Calculations with PET-OMat-S in UPET were run for CoIrRu (Imm2) to find the strain along [001] under uniaxial stress giving a volume per atom of 12.967 Å³, within 0.010 Å³. Calculations were possible only at -2.4, -1.6, -0.8 and 0 %, so the search was restricted to these settings.

The search began with a run at −0.8 % and a result of 12.938 Å³.

The next setting followed from physics: stretching a crystal usually gives it more volume. As the value was too low, we ran 0 %, which gave 12.994 Å³. The results for −0.8 % and 0 % lay on opposite sides of 12.967 Å³, and these two settings are next to each other in the list, so no further setting was left to try. Neither result was within the tolerance. The closest was 0 %, giving 12.994 Å³, and a straight-line estimate between them came to about −0.39 %.